We searched for the strain along [11-20] under uniaxial stress that brings the density of MnBi2Te4 (R-3m) to 7.798 g/cm³ within 0.007 g/cm³, calculating each setting with LDA in CP2K 2026.2. The available runs are restricted to -4.5, -3, -1.5 and 0 %, and intermediate settings were not computed.

We started at -4.5 %, which gives 7.890 g/cm³. The value so far is too high, and since stretching a crystal usually lowers its density, the next run moved to -1.5 %, which gave 7.799 g/cm³. That settles it: -1.5 % gives 7.799 g/cm³, which meets the target.